Runs in Quantum ESPRESSO with rVV10 are used to find the pressure at which the band gap of RbPbI2Br (P4/mmm) comes to 1.15 eV, to within 0.02 eV. The structures used here were relaxed in advance at the PBE level. The available settings are 0, 1, 2 and 3 GPa, and no others.

The search begins at 0 GPa, which gives 1.46 eV.

1 GPa comes next and gives 1.30 eV. The opening run, made at the end of the range, came out too high, which left only one direction to search.

The last two runs, joined by a straight line, point to about 1.9 GPa. The run is made at 2 GPa, the nearest setting, and gives 1.14 eV.

This lies close enough to the target of 1.15 eV, and the search stops after three runs.

Summary of every run, earliest first.

| pressure (GPa) | band gap (eV) |
|---|---|
| 0 | 1.46 |
| 1 | 1.30 |
| 2 | 1.14 |